Problem: which of 9 crystals of space group I4/mmm that contain platinum has a product of resistivity and mean free path of 9.2 ×10⁻¹⁶ Ω m², within 0.1 ×10⁻¹⁶ Ω m²? The product of resistivity and mean free path is calculated with PBE in VASP, one candidate at a time. The table gives the Fermi velocity of the candidates, taken from earlier calculations.

| candidate | mean Fermi velocity (×10⁵ m/s) |
|---|---|
| Ag2Pt | 8.082 |
| Ni2PdPt | 2.547 |
| Fe2PdPt | 4.185 |
| VPt3 | 3.016 |
| Co2PdPt | 2.986 |
| Au2Pt | 7.690 |
| Ni2Pt | 2.846 |
| Pt2Si | 10.397 |
| Cu2Pt | 7.738 |

The choice is guided by earlier results for crystals of space group I4/mmm that contain platinum: in these, a higher Fermi velocity mostly comes with a larger product of resistivity and mean free path.

First candidate: Ni2PdPt, with 6.0 ×10⁻¹⁶ Ω m².

To raise the result, Au2Pt is taken next, with a higher Fermi velocity of 7.690 ×10⁵ m/s. It gives 9.0 ×10⁻¹⁶ Ω m².

From the last two results, a straight line places the target near a Fermi velocity of 8.033 ×10⁵ m/s. Nearest among those left: Ag2Pt (8.082 ×10⁵ m/s). Result: 9.2 ×10⁻¹⁶ Ω m².

This is the crystal that was looked for. The search took three runs.